Task: find the pressure at which TiAl3 (I4/mmm) has a Young's modulus of 217 GPa (tolerance 2 GPa). Method: PBEsol, in VASP 6.6.1. Runs can be made only at 0, 1.5, 3 and 6 GPa.

First result, at 6 GPa, is 249 GPa.

Since the first run already sat at an end of the range and came out too high, every remaining candidate lies on one side of it. Next: 1.5 GPa. Result: 225 GPa.

A straight line through the last two runs reaches the target at about 0.0 GPa. The nearest available setting is 0 GPa, which gives 217 GPa.

The target is 217 GPa, and this result is within the tolerance. Total: three runs.